We look among 10 crystals that contain nitrogen for an elastic constant C13 of 58 GPa, within 7 GPa. The elastic constant C13 is computed for a single candidate at a time, using PET-MAD-S 1.6 in UPET. Past calculations have worked out the volume per atom for each of these crystals. The table below collects them.

```
candidate  structure  volume per atom (Å³)
TaAlN         P4/nmm                 13.02
ZrSi4GeN8        R3m                  9.49
Li2SiN2       I4/mmm                 14.03
GaInN2          P3m1                 13.44
TaWCN            R3m                 10.76
ZnSiN2          P3m1                 10.43
LuNbN2F2       P-4m2                 11.88
Y4GaN5           R3m                 16.93
Ca3MgC4N8       R-3m                 13.64
W2MoN3         P-62c                 10.09
```

A rule of thumb guides the next pick. In earlier results for crystals that contain nitrogen, those with a larger volume per atom mostly have a lower elastic constant C13. Li2SiN2 comes first. It gives 35 GPa. That is too low. So the next crystal should have a smaller volume per atom. We pick GaInN2, with 13.44 Å³. It gives 94 GPa. Fitting a straight line to the last two results gives a volume per atom of about 13.80 Å³. So Ca3MgC4N8 is next, at 13.64 Å³. Its result is 51 GPa. That matches the target of 58 GPa. The search ends here, after three runs.